### Biaxial strain in the (010) plane needed to reach a target volume per atom in Bi2O3 (P2_1/c)

The task is to find the biaxial strain in the (010) plane at which Bi2O3 (P2_1/c) has a volume per atom of 16.10 Å³, to within 0.04 Å³. The calculations use PBEsol in VASP 6.6.1. The runs were limited to -3, -1.5, 0, +1.5 and +3 %, and any answer has to be chosen from among these settings.

A first calculation at +3 % yields 16.68 Å³. Because stretching a crystal usually gives it more volume, a result that is too high tells us which side to search on. The next run uses +1.5 % and gives 16.45 Å³. Since the last step helped but fell short, we move further, to −1.5 %, where the value is 16.00 Å³. The runs at −1.5 % and +1.5 % lie on either side of the target. At 0 %, between them, the value is 16.22 Å³. The target of 16.10 Å³ lies between the results for −1.5 % and 0 %, which are neighbouring settings, but neither result is within the tolerance. The closer of the two is −1.5 %, at 16.00 Å³. A straight line between the two results reaches the target at about −0.8 %.